Step by step: choosing the biaxial strain in the (001) plane for a wanted minimum direct gap in Al3In5AsP7 (Cm)

In this example we wanted to know at which biaxial strain in the (001) plane the minimum direct gap of Al3In5AsP7 (Cm) reached 2.10 eV, within 0.01 eV. We answered this with GLLB-SC calculations in GPAW 26.7.0. The structures used here came from an earlier relaxation with PBEsol. We restricted ourselves to -3, -1.5, 0, +1.5 and +3 %, because no calculations could be carried out at any other setting.

We began with a run at -3 %, which gave 2.40 eV. We had started at one end of the range, and the result there was already too high. Because no setting lay further out on that side, the search could only continue in the other direction. The next run used 0 % and returned 2.33 eV. The value moved toward the target but did not reach it. We went further to +3 %, which gave 2.10 eV. That was close enough, and the search ended here.